## Target mean nearest-neighbour distance of Ga3In2As5 (R3m) by varying the biaxial strain in the (0001) plane

We searched for the biaxial strain in the (0001) plane that brings the mean nearest-neighbour distance of Ga3In2As5 (R3m) to 2.535 Å within 0.001 Å, using PBE in VASP. The calculations are limited to -2, -1, 0, +1 and +2 %.

A first calculation at +1 % yields 2.542 Å.

Because stretching a crystal usually moves its atoms apart, a result that is too high points to -1 %. That run gives 2.528 Å.

A linear estimate from the last two runs puts the target at about 0.0 %, so we run the closest setting, 0 %, and get 2.535 Å.

That matches 2.535 Å within tolerance, so the search stops here, after three runs.